We want the biaxial strain in its plane at which MoTe2 (single layer) has an electron affinity of 3.808 eV, to within 0.030 eV. The runs below use PBE in VASP. Keep in mind that the calculations are available at 0, +1.5, +3 and +6 % and at no other settings.

The first run, at +1.5 %, gives 3.979 eV.
Since the value is too high and one run says nothing about direction, we add a run at 0 %, which yields 3.794 eV.
This falls inside the tolerance, so no further runs are needed. In total the search took two runs.